Finding the right share of Rb replaced by Cs for a chosen volume per atom in RbAsO2 (Pbcm)

The question here is which share of Rb replaced by Cs brings the volume per atom of RbAsO2 (Pbcm) to 22.0 Å³, within 0.1 Å³. We answer it with r2SCAN calculations in VASP. Only 0, 25, 50, 75 and 100 % are available as settings for the runs.

The first run, at 50 %, gives 21.3 Å³. It is too low so far, but one run alone cannot tell us which way to move. A second run at 100 % gives 22.6 Å³. A linear estimate from the last two runs points to about 77 %. The nearest setting we can use is 75 %, and it gives 22.0 Å³. With this result inside the tolerance, the search is complete after three runs.